Finding the biaxial strain in the (110) plane that gives PbSe (rock salt) the wanted strain normal to the plane

At which biaxial strain in the (110) plane does the strain normal to the plane of PbSe (rock salt) reach -1.7 %, within 0.2 %? I answer this question with PBEsol calculations in the unnamed code. I can only run the calculation at the following settings: -2.4, -1.2, +1.2 and +2.4 %.

I begin at -2.4 %, which gives 1.8 %. My result is too high at this point. Since a crystal that is stretched in a plane usually gets thinner across it, the next setting should be +1.2 %. It gives -0.9 %. A straight line through the last two runs reaches the target at about +2.3 %. The nearest setting available is +2.4 %, which gives -1.7 %. With this I have reached -1.7 % within the tolerance, after three runs in all.

I collect every run described above in the following table, in the order in which they were made.

| strain (%) | normal strain (%) |
|---|---|
| -2.4 | 1.8 |
| 1.2 | -0.9 |
| 2.4 | -1.7 |